A scan over the pressure to reach a wanted lattice parameter c for YNi2B2C (I4/mmm)

This search asks which pressure gives YNi2B2C (I4/mmm) a lattice parameter c of 10.16 Å, within 0.01 Å. The calculations are done with PBE in Quantum ESPRESSO 7.5. Runs can be done at 0, 5, 10 and 15 GPa, but not at any setting in between or beyond.

The search begins at 0 GPa, with a result of 10.43 Å.

The value we have is too high, and we know that pressure usually shortens the lattice parameters. That points us to 10 GPa. This run gives 10.25 Å.

A linear estimate from the last two runs points to about 15.0 GPa. We use 15 GPa, the nearest setting we can run, and obtain 10.16 Å.

That is close enough to the target of 10.16 Å, so the search ends after three runs.